Using UPET with PET-MAD-S 1.6, runs for AlCoO3 (R-3) at different values of pressure are made until the lattice parameter c comes within 0.0080 Å of 12.7512 Å. We can run at 0, 3, 6 and 9 GPa, with nothing in between.

Run 1, at 0 GPa, comes out at 12.9205 Å.

Current result is too high, and pressure usually shortens the lattice parameters. That points to 6 GPa, which comes out at 12.8076 Å.

A straight line through the last two runs reaches the target near 9.0 GPa. The nearest available setting is 9 GPa, which gives 12.7565 Å.

Close enough to 12.7512 Å. Done after three runs.